# Picking a crystal by volume per atom among crystals that contain lead

The goal is to find, among 10 crystals that contain lead, a crystal whose volume per atom is 12.57 Å³ to within 0.60 Å³. The volume per atom was computed with PBEsol+D4 in VASP 6.6.1, candidate by candidate. For each candidate, the mean atomic mass is already available:

```
candidate,mean atomic mass (u)
PbS (rock salt),119.6
PbF2 (fluorite),81.7
PbTe (rock salt),167.4
PbTe (CsCl type),167.4
CsPbBr3 (cubic perovskite),116.0
PbSe (CsCl type),143.1
PbSe (rock salt),143.1
PbS (CsCl type),119.6
PbS (WC type),119.6
PbO2 (fluorite),79.7
```

Earlier results for crystals that contain lead show that a higher mean atomic mass mostly goes with a larger volume per atom, so that's a useful guide for picking the next candidate. First up: PbTe (CsCl type), with a volume per atom of 29.10 Å³. Since the result is above the target, I picked a crystal with a lower mean atomic mass, CsPbBr3 with 116.0 u, and got 39.87 Å³. CsPbBr3 went in the opposite direction to what the mean atomic mass suggested, so the mean atomic mass is only a rough guide. Since the result is above the target, I picked a crystal with a lower mean atomic mass, PbO2 with 79.7 u, and got 12.48 Å³. This one meets the target of 12.57 Å³, so the search ends here after three runs.